Finding a target lattice parameter a among crystals of the Cu3Au type

The task is to find a crystal with a lattice parameter a of 4.0754 Å, within 0.0300 Å. There are 17 crystals of the Cu3Au type to choose from. We calculate them one by one with PBEsol in VASP.

We start from the mean atomic mass, which is known for all candidates:

```
candidate  mean atomic mass (u)
Al3Co                        35
MgAu3                       154
CrRh3                        90
Au3Sn                       177
GaAg3                        98
Zn3Au                        98
Fe3Ni                        57
NdGa3                        88
ZnAg3                        97
CuHg3                       166
Ni3Pd                        71
AlCo3                        51
In3Ni                       101
Rh3Ir                       125
PtW3                        187
SnPb3                       185
AlCu3                        54
```

Earlier results for crystals of the Cu3Au type show a pattern. Those with a higher mean atomic mass mostly have a larger lattice parameter a. We use this to choose the next candidate.

1. Our first choice is Fe3Ni. The calculated lattice parameter a is 3.4834 Å.
2. This lies below the target. So we move to a higher mean atomic mass. MgAu3 has 154 u and gives 4.0745 Å.

It is within the tolerance, so the search ends with this crystal.